To find the strain along [001] under uniaxial stress that brings the Fermi velocity of AlRu (CsCl type) to 5.692 ×10⁵ m/s (within 0.007 ×10⁵ m/s), a series of PBEsol calculations was run in the unnamed code. Runs are available only at -3.6, -2.4, -1.2 and 0 %.

The first run, at 0 %, gives 5.674 ×10⁵ m/s. Run one was made at the end of the range and returned too low a value. That leaves settings on one side only. −1.2 % comes next and gives 5.695 ×10⁵ m/s. The result meets the target (5.692 ×10⁵ m/s) within tolerance. Search complete. Between the runs, interpolation puts exactly 5.692 ×10⁵ m/s at about −1.03 %.